It is to be determined which of 13 crystals that contain cadmium reaches a formation energy of -2.2098 eV/atom, with a tolerance of 0.0700 eV/atom. The calculations are run one candidate at a time in VASP, with r2SCAN. The table below gives the known mean atomic mass of every candidate.

```
candidate           mean atomic mass (u)
ZnCd3Se4 (Pmc2_1)                  89.81
MgZn2CdO4 (R3m)                    41.43
CdHg2C3N6 (C2/m)                   52.81
In8CdHgSb8Se2 (Cm)                118.18
GaInCdTe4 (P222)                  115.34
Mg3Zn2CdO6 (P31m)                  34.34
CsLuCdSe3 (Cmcm)                  109.53
ZnGa4CdSe8 (C2)                    77.75
GaCdCuO3 (P3m1)                    48.95
GaCdSbSe (R3m)                     95.72
Cd2SiSnO6 (R3)                     46.76
Zn3CdO4 (P-4m2)                    46.57
Cd3SeS2 (P-3m1)                    80.05
```

The candidates were chosen with the help of a trend seen in earlier results for crystals that contain cadmium: where the mean atomic mass is higher, the formation energy is mostly higher as well. GaCdCuO3 is calculated first, and its formation energy comes out as -1.1668 eV/atom. Too high a value is found, so the search moves to a lower mean atomic mass. For Mg3Zn2CdO6, with 34.34 u, -2.2088 eV/atom is obtained. The target of -2.2098 eV/atom is met within the tolerance, so this crystal is the one that was looked for.